The question was at which biaxial strain in the (001) plane the volume per atom of Si3Sn2 (Cm) reached 25.61 Å³, within 0.05 Å³. We answered it with PBEsol calculations in the unnamed code. Runs were possible only at -1, 0, +1 and +2 %.

The first run was at 0 %. It gave 25.31 Å³. The current value was too low. The next step followed from the fact that stretching a crystal usually gives it more volume. We chose +2 %. It gave 25.91 Å³. A straight line through the last two runs reached the target at about +1.0 %. The nearest available setting was +1 %. It gave 25.61 Å³. This was within the tolerance. The search stopped.